Among 12 films with (100) faces, one with an ionisation energy of 5.18 eV to within 0.20 eV was sought. Candidates were calculated one at a time with HSE06@PBE in GPAW 26.7.0. For every crystal, the structure entering these calculations had first been relaxed with r2SCAN. Each candidate's band gap has been obtained in earlier calculations. The values are summarised in the following table.

| candidate | crystal structure | film | band gap (eV) |
|---|---|---|---|
| In2O3(100) | C2/m | 11.6 Å | 2.1 |
| AlGa2N3(100) | Imm2 | 9.5 Å | 3.2 |
| HfGeO4(100) | Cmmm | 12.9 Å | 2.9 |
| HfO2(100) | Pca2_1 | 5.2 Å | 5.9 |
| Al2O3(100) | C2/m | 11.6 Å | 6.3 |
| Zn4TeSe2S(100) | I-42m | 8.5 Å | 1.2 |
| CdHgS2(100) | Pca2_1 | 7.2 Å | 2.2 |
| BaCdSbF(100) | P4/nmm | 4.6 Å | 1.2 |
| GeO2(100) | Pbcn | 4.3 Å | 4.0 |
| Cd2SeS(100) | Pmn2_1 | 6.3 Å | 2.4 |
| Ga5As2P3(100) | C2 | 8.7 Å | 1.5 |
| AlGa2P3(100) | C2 | 5.8 Å | 1.2 |

The choice of candidates was guided by earlier results for films with (100) faces, in which those with a larger band gap mostly show a higher ionisation energy.

To begin, Zn4TeSe2S(100) is taken, giving an ionisation energy of 4.97 eV.

Since the value is below the target, the next choice is Ga5As2P3(100), whose band gap is larger at 1.5 eV. The result is 5.09 eV.

Because this result lies within the tolerance, this crystal is the one sought, identified after two runs.